For CaZnSnO3 (P4mm), the pressure is to be found at which the mean nearest-neighbour distance equals 2.1292 Å to within 0.0006 Å. The question is answered by calculations with rev-vdW-DF2, using VASP. No settings other than 0, 1, 2 and 4 GPa were considered in the calculations.

The first run, at 0 GPa, gives 2.1327 Å. The next run used 1 GPa, which gave 2.1292 Å. This setting was chosen on the side indicated by physics, since pressure usually brings the atoms closer together and the preceding value was too high. The target 2.1292 Å is thereby reached within the tolerance, and no further runs were made.